The aim of this series of runs is to find the strain along [001] under uniaxial stress at which the density of Ba2TiSnO6 (P4/mmm) reaches 6.60 g/cm³, within 0.01 g/cm³. Each run is an r2SCAN calculation in VASP. The settings available for runs are -1, 0, +1 and +2 %, and each run uses exactly one of them.

The first run, at 0 %, gives 6.63 g/cm³. The result up to here was too high. Given that stretching a crystal usually lowers its density, the appropriate next setting was +2 %, and it gave 6.56 g/cm³. A straight line through the last two runs reaches the target at about +0.9 %. The nearest available setting is +1 %, and the run there gives 6.60 g/cm³. As this lies within the tolerance of the target, the search ended at this point.